Using LAMMPS with MEAM, the volume per atom is calculated for candidates from 8 crystals that contain iron, one at a time, until one reaches 11.699 Å³ within 0.020 Å³.

The search is guided by the mean atomic mass, which is already known for all candidates:

\begin{tabular}{lrr}
\hline
candidate & structure & mean atomic mass (u) \\
\hline
Fe2CoNi2 & I4mm & 57.60 \\
CrFeNi2 & P4mm & 56.31 \\
FeCo3 & Cmmm & 58.16 \\
Mn2FeNi & P4/mmm & 56.10 \\
FeNi3 & Cu3Au type & 57.98 \\
Fe4Co & I4/mmm & 56.46 \\
Mn2Fe2CoNi & P4mm & 56.53 \\
Fe4CoNi & Amm2 & 56.83 \\
\hline
\end{tabular}

The choice is guided by earlier results for crystals that contain iron, in which a higher mean atomic mass usually accompanies a smaller volume per atom.

The first candidate is Mn2FeNi, whose volume per atom comes out at 11.855 Å³. With the value above the target, a candidate with a higher mean atomic mass is needed, and Mn2Fe2CoNi (56.53 u) gives 11.693 Å³. That matches the target of 11.699 Å³ to within tolerance, so this crystal is the one sought, found after two runs.